The question was at which strain along [1-100] under uniaxial stress the density of ZrTiCN (R3m) came to 6.156 g/cm³, within 0.004 g/cm³. This was answered by r2SCAN calculations in VASP. Settings available for the runs: -2.4, -1.6, -0.8 and 0 %. Nothing in between could be run.

The first run, at 0 %, gave 6.100 g/cm³.

Since the value was too low and stretching a crystal usually lowers its density, the setting was moved to -0.8 %. That run gave 6.128 g/cm³.

A straight line through the last two runs reached the target at about -1.60 %. The nearest available setting was -1.6 %, which gave 6.156 g/cm³.

This result was close enough to the target of 6.156 g/cm³, within the tolerance, and the search was finished.